# Picking out one of the crystals with the rock-salt structure by its lattice parameter a

Which of 12 crystals with the rock-salt structure has a lattice parameter a of 4.0185 Å, within 0.0700 Å? To find out, we calculate the lattice parameter a with rev-vdW-DF2 in VASP 6.6.1, one candidate at a time.

The mean atomic mass is already known for every candidate and is listed in the table below.

| candidate | mean atomic mass (u) |
|---|---|
| CO | 14 |
| GaTe | 99 |
| TiN | 31 |
| LaS | 85 |
| GeTe | 100 |
| SiC | 20 |
| HgS | 116 |
| ZnS | 49 |
| CuO | 40 |
| WC | 98 |
| FeTe | 92 |
| GeSe | 76 |

Our choice was guided by earlier results for crystals with the rock-salt structure, which show that those with a higher mean atomic mass mostly also have a larger lattice parameter a.

First we calculate TiN, which gives 4.2301 Å.

That lies above the target, so we move to SiC, which has a lower mean atomic mass of 20 u. The calculation gives 4.0566 Å.

So this is the crystal that was sought, and the search ends at this point.